The question is at which biaxial strain in the (0001) plane the minimum direct gap of Al2AsP (R3m) reaches 3.19 eV, within 0.04 eV. We answer it with PBE0 calculations in PySCF. Structural relaxation was done beforehand, with PBEsol. In this protocol, the allowed settings are fixed to 0, +1.2, +2.4 and +3.6 %. Intermediate settings cannot be run.

We start at 0 % and obtain 3.70 eV.

Because the opening run was made at an extreme setting and already gave a value that is too high, the search can only move in one direction. We continue with +2.4 %, which yields 3.21 eV.

This lies within the tolerance around the target of 3.19 eV, so the search ends after two runs.